**Finding the biaxial strain in the (0001) plane that gives SiO2 (P3_221) the in-plane stress we want**

We run the unnamed code with PBEsol on SiO2 (P3_221) and change the biaxial strain in the (0001) plane until the in-plane stress lands on 0.75 GPa, within 0.20 GPa. Here the calculations cover -2, -1, +1 and +2 % and no other settings.

Our first try is at +2 %, and it comes out at 1.43 GPa. Right now we are too high. Here the physics helps: more stretching needs more tensile stress. That points us to -1 %, which gives -0.83 GPa.

The linear estimate from the last two runs puts the target at about +1.1 %. So we go to +1 %, the nearest setting we have, which gives 0.76 GPa. That falls inside the tolerance around the target, and we are done after three runs.

Below, the runs appear in the order we made them, each one as described above.

```
strain (%),in-plane stress (GPa)
2,1.43
-1,-0.83
1,0.76
```